# LaCuO2 (R-3m): the share of La replaced by Y at which a target mean nearest-neighbour distance is reached

For LaCuO2 (R-3m), the share of La replaced by Y is to be found at which the mean nearest-neighbour distance comes to 1.946 Å, with a tolerance of 0.002 Å. The runs are done with PBEsol in the unnamed code. Runs may be carried out at 0, 33.3, 66.7 and 100 %, and at no other settings.

At 33.3 %, a value of 1.937 Å is found in the first run. The value is too low. Since the direction is not yet known, 0 % is tried next, and 1.947 Å is obtained. This result is accepted, as it falls within the tolerance of the target. The search required two runs.